This part asks at which biaxial strain in the (0001) plane the band gap of W3MoS8 (P-6m2) comes to 0.948 eV, with a tolerance of 0.005 eV. To answer this, calculations were run with MS2 in GPAW 26.7.0. A separate method, PBE+D3(BJ), was used to relax the crystal structures before these calculations were made. It should be kept in mind that runs are possible only at -2.25, -1.5, -0.75 and 0 %.

At 0 %, the first calculation gives 0.876 eV. Since the first result was too low and it came from the setting at the very end of the range, the search had to move in the only direction left. This led to -0.75 %, which gave 0.927 eV.

The change went the right way without reaching the target. Going further, to -1.5 %, gives 0.950 eV. This result is close enough to the target of 0.948 eV, and the search stops after three runs.